The aim is to find, among 11 crystals with the Heusler structure, a crystal whose lattice parameter a equals 6.3758 Å to within 0.0200 Å. Candidates are evaluated successively by EAM calculations with LAMMPS 22 Jul 2025. The table below lists the previously known mean atomic mass of each candidate.

| candidate | mean atomic mass (u) |
|---|---|
| AgAuPd2 | 129.42 |
| TaWMo2 | 139.17 |
| AlCoAg2 | 75.41 |
| ZrAlCu2 | 61.32 |
| CuAgAu2 | 141.34 |
| Ta2CoW | 151.17 |
| CoAg2Pb | 120.47 |
| AlFeCo2 | 50.17 |
| FeCoPd2 | 81.90 |
| TiCu2Ag | 70.71 |
| Fe2CoNi | 57.33 |

The choice of the next candidate is informed by earlier results for crystals with the Heusler structure, in which the lattice parameter a tends to be larger where the mean atomic mass is higher.

1. The initial candidate, TiCu2Ag, returns a lattice parameter a of 6.2020 Å.
2. The value lies below the target. The next candidate, FeCoPd2, has a higher mean atomic mass of 81.90 u and gives 5.9404 Å.
3. Contrary to the rule of thumb, FeCoPd2 moved the result away from the target. Evidently the mean atomic mass does not account for everything, and the search goes on. With the result too low, TaWMo2 is selected for its higher mean atomic mass (139.17 u). Its calculated value is 6.3848 Å.

Accordingly, this is the crystal in question, and the search ends here.